The task is to find the pressure at which In2Ag (I4/mmm) has a lattice parameter c of 12.6366 Å, to within 0.0090 Å. The calculations use SevenNet-0 in SevenNet 0.13.0. Only the following settings are available for runs: 0, 0.5, 1, 1.5 and 2 GPa.

We begin at 0 GPa and obtain 12.7329 Å. At this stage the value is too high. Physics helps with the next step: pressure usually shortens the lattice parameters. We therefore choose 1 GPa, which gives 12.6368 Å. This result is close enough to the target of 12.6366 Å, and we stop here after two runs.